The mean nearest-neighbour distance of Al (fcc) is to be brought to 2.83 Å, within 0.01 Å. The required pressure is found by runs with EAM, done in LAMMPS 22 Jul 2025. Runs are possible only at 0, 2.5, 5 and 10 GPa.

The first run is made at 0 GPa. It gives 2.86 Å. The present value is too high. The side to search is set by a known relation: pressure usually brings the atoms closer together. Accordingly 5 GPa is used. It yields 2.80 Å. A straight line through the last two runs reaches the target at about 2.5 GPa. The nearest available setting is 2.5 GPa. It gives 2.83 Å. This is within the tolerance, and the search ends.